This section looks for the biaxial strain in the (001) plane at which the volume per atom of Ba2HfTiO6 (Pmm2) comes to 13.953 Å³ (to within 0.030 Å³). The calculations use PBEsol in the unnamed code. Only the settings -2, -1, 0, +1 and +2 % are available for calculation.

Starting at 0 %, we obtain 13.588 Å³. The value so far is too low. Since stretching a crystal usually gives it more volume, the next setting to try is +1 %, which gives 13.768 Å³. A straight line through the last two runs reaches the target at about +2.0 %. The nearest available setting is +2 %, which gives 13.956 Å³. This is within the tolerance of the target, and the search is complete.